# Finding the strain along [0001] under uniaxial stress that gives KTiPCl (R3m) the right Fermi velocity

This search looks for the strain along [0001] under uniaxial stress that brings the Fermi velocity of KTiPCl (R3m) to 0.935 ×10⁵ m/s, to within 0.004 ×10⁵ m/s, using PBEsol in VASP 6.6.1. Because runs can only be performed at -4.5, -3, -1.5 and 0 %, the question comes down to choosing among these settings.

The search begins at 0 %, where the result is 1.015 ×10⁵ m/s. The search began at the edge of the range, where the result turned out too high. That narrowed the options to settings on one side only, and the following run, with −1.5 %, gives 0.978 ×10⁵ m/s. A straight line through the last two runs reaches the target at about −3.2 %. The nearest available setting is −3 %, which gives 0.947 ×10⁵ m/s. That moved in the right direction without quite getting there, and a run further on at −4.5 % gives 0.934 ×10⁵ m/s. This result is close enough to the target of 0.935 ×10⁵ m/s, and the search stops. Interpolation suggests that precisely 0.935 ×10⁵ m/s corresponds to a setting of about −4.38 %.